Biaxial strain in the (001) plane as a control of the band gap in Al3Ga3SbAs5 (Cm)

At which biaxial strain in the (001) plane does the band gap of Al3Ga3SbAs5 (Cm) come to 1.182 eV, within 0.008 eV? We answer this with mBJ calculations in VASP 6.6.1. The calculations start from structures previously relaxed with r2SCAN. Calculations are available only at -1, 0, +1 and +2 %.

The calculation at 0 %, the starting point, gives 1.310 eV. The value is too high. One run cannot indicate the direction, so we add a second run at +1 %, which gives 1.257 eV. A straight line through the last two runs reaches the target at about +2.4 %. The nearest available setting, +2 %, gives 1.187 eV. With this, the search for 1.182 eV is complete after three runs.